**Finding the strain along [111] under uniaxial stress that gives ZnS (zinc blende) the wanted mean nearest-neighbour distance**

Using PBE in VASP 6.6.1, we look for the strain along [111] under uniaxial stress at which ZnS (zinc blende) reaches a mean nearest-neighbour distance of 2.344 Å, allowing 0.001 Å either way. The available settings are -1.5, -0.75, 0, +0.75 and +1.5 %, and no others can be run.

Starting at 0 %, we get 2.359 Å. So far the result is too high. The physics helps here: stretching a crystal usually moves its atoms apart. Following that, we go to -0.75 %, which gives 2.351 Å. Drawing a straight line through the last two results puts the target near -1.41 %. We run the closest setting, -1.5 %, and get 2.344 Å. This falls inside the tolerance, so the search is finished.